Task: find the biaxial strain in the (100) plane at which the effective hole mass of NaLiAl2O4 (Pc) reaches 2.739 mₑ within 0.020 mₑ, using WC calculations in SIESTA. Each structure was first relaxed with PBE. Runs are possible only at -2, -1, 0, +1 and +2 %.

A first run at −2 % yields 3.008 mₑ. With the extreme setting the value is too high, which leaves settings on one side only. −1 % comes next and gives 2.946 mₑ. The last two runs, joined by a straight line, point to about +2.3 %. At +2 %, the closest available, the result is 2.646 mₑ. Drawing a straight line through the last two results gives roughly +1.1 %. The closest setting, +1 %, yields 2.748 mₑ. The result is close enough to 2.739 mₑ, so the search is complete after four runs.